The task is to determine the biaxial strain in the (100) plane at which the volume per atom of Mg2PN3 (Cmc2_1) reaches 10.57 Å³, within 0.03 Å³. This is addressed by calculations with r2SCAN in VASP. Calculations are available only at the following settings: -2.4, -1.2, 0, +1.2 and +2.4 %.

An initial run is made at 0 % and gives 10.72 Å³.

The value so far is too high. Since stretching a crystal usually gives it more volume, the next run uses −1.2 %, which gives 10.55 Å³.

The result agrees with the target of 10.57 Å³ within the tolerance, so no further runs are needed.